## Control of the in-plane stress of Ni2PdPtSi4 (Pm) by biaxial strain in the (001) plane

Using UPET 0.3.1 with PET-OMat-S, we search for the biaxial strain in the (001) plane that brings the in-plane stress of Ni2PdPtSi4 (Pm) to -4.1 GPa within 0.4 GPa. The accessible settings are restricted to -1.6, -0.8, +0.8 and +1.6 %.

We begin at +0.8 % and obtain 1.7 GPa.

The result so far is too high. Given that more stretching needs more tensile stress, -0.8 % is run next and yields -1.8 GPa.

A straight line through the last two runs reaches the target at about -1.85 %. The nearest available setting, -1.6 %, gives -3.8 GPa.

This is within tolerance, and the search ends.